Adjusting share of Li replaced by Na to reach a target band gap for LiF (rock salt)

At which share of Li replaced by Na does the band gap of LiF (rock salt) reach 7.447 eV, within 0.100 eV? I answer this with PBEsol calculations in Quantum ESPRESSO. For the structures, I used the result of a relaxation with PBE done before these runs. The available settings are 0, 25, 75 and 100 %. I cannot run the calculation at any other value.

At 75 %, the first calculation yields 6.289 eV. Since the result is too low and one point does not show the direction, I add a run at 25 %. It yields 7.464 eV. That is within the tolerance, so the search stops here. If I interpolate between the runs, exactly 7.447 eV corresponds to roughly 25.7 %.